# Searching among crystals of space group Imma that contain oxygen for a chosen shear modulus

Goal: find which of 8 crystals of space group Imma that contain oxygen has a shear modulus of 32 GPa, within 2 GPa. We calculate the shear modulus one candidate at a time with MACE-MPA-0 in MACE. For each candidate, the formation energy is already known from earlier calculations. The table collects these values.

| candidate | formation energy (eV/atom) |
|---|---|
| CaCeZr2O7 | -3.46 |
| MgZnGeO4 | -2.03 |
| LuScZr2O7 | -3.46 |
| SnSO | -0.92 |
| Sr3SiO | -1.38 |
| LiPTeO6 | -1.59 |
| ZnAlInO4 | -2.15 |
| Mg2NbO4 | -2.71 |

Within crystals of space group Imma that contain oxygen, earlier results show that a higher formation energy mostly means a lower shear modulus. The search relies on this rule for these crystals only.

1. We begin the search at ZnAlInO4, which yields 74 GPa.
2. Above target, so a higher formation energy is next: Sr3SiO (-1.38 eV/atom) gives 32 GPa.

This crystal fits 32 GPa, so the search closes after two runs.